It is to be found which of 15 crystals of space group R3m reaches a minimum direct gap of 0.58 eV to within 0.10 eV. For this, PBE+D3(BJ) calculations in Quantum ESPRESSO are run on one candidate at a time. The structures used here had been relaxed beforehand with PBE. The mean atomic mass of each candidate is already known and is listed below.

```
candidate    mean atomic mass (u)
AlInCdO4                       45
GaAlP2                         40
GaAlSb2                        85
AgNO3                          34
CdZnS2                         60
CsLaNF                         76
LiNO3                          14
AlB3N4                         14
GaInAsP                        73
Al4In3As3P4                    57
Zn5Se2S3                       58
GaAlN2                         31
Mg5Zn3O8                       28
GaBP2                          36
ZnS                            49
```

The selection is guided by a trend seen in earlier results for crystals of space group R3m: where the mean atomic mass is higher, the minimum direct gap is mostly smaller. A first calculation was made for GaAlN2, giving 2.53 eV. That is too high, so the next candidate should have a higher mean atomic mass: GaInAsP, with a mean atomic mass of 73 u. It gives 0.15 eV. Drawing a straight line through the last two results gives a mean atomic mass of about 65 u for the target. Among those left, CdZnS2 (60 u) is nearest, and it yielded 1.24 eV. At this stage the search is considered complete, with no crystal found. The results so far, read together with the search rule, point to a mean atomic mass between 60 u and 73 u. No untried candidate is located in that range. Of all the results, the one for GaInAsP came closest, at 0.15 eV. The total effort amounted to three runs.